The aim is to find, among 9 crystals of space group P3m1 that contain nitrogen, one with a longitudinal speed of sound of 6.46 km/s to within 0.07 km/s. Each candidate was calculated in turn with SevenNet-l3i5 in SevenNet 0.13.0. For all candidates the mean atomic mass is already available:

```
candidate   mean atomic mass (u)
HfTiVN3                    53.22
Y2Sc3GaN6                  38.87
GaAlN2                     31.18
Hf3CrMo2N6                 71.95
TiMo3CN3                   48.72
YScAlN3                    33.81
YScGaN3                    40.93
Al3AsPN                    33.47
YScInN3                    48.45
```

Going by earlier results for crystals of space group P3m1 that contain nitrogen, candidates with a higher mean atomic mass should mostly have a lower longitudinal speed of sound, so the choice is made on that basis.

Starting with GaAlN2, we obtain 8.30 km/s. That is too high, so next is a crystal with a higher mean atomic mass: HfTiVN3, at 53.22 u. It gives 6.42 km/s. This crystal matches the target of 6.46 km/s, and the search stops.